So here's the problem: for CeNO4 (Cmcm), what strain along [100] under uniaxial stress gives a density of 3.49 g/cm³, to within 0.01 g/cm³? We'll work it out with PBE calculations in VASP. The set of possible runs is limited to -3, -1.5, 0, +1.5 and +3 %.

We start at 0 % and get 3.55 g/cm³. The current value is too high. It is known that stretching a crystal usually lowers its density. Following that, the next setting is +3 %, with a result of 3.49 g/cm³. So the result falls within the tolerance, and the search is finished after two runs.